Target: lattice parameter a of GeO2 (P6_222) equal to 5.392 Å ± 0.030 Å, varying the pressure. Method: optB88-vdW, run in CP2K. Runs can be performed at 0, 4, 8 and 12 GPa, and at no other setting.

The first run, at 4 GPa, gives 5.247 Å. It is known that pressure usually shortens the lattice parameters. With the present value too low, the next run uses 0 GPa and gives 5.379 Å. The result lies within the tolerance, so the search ends here.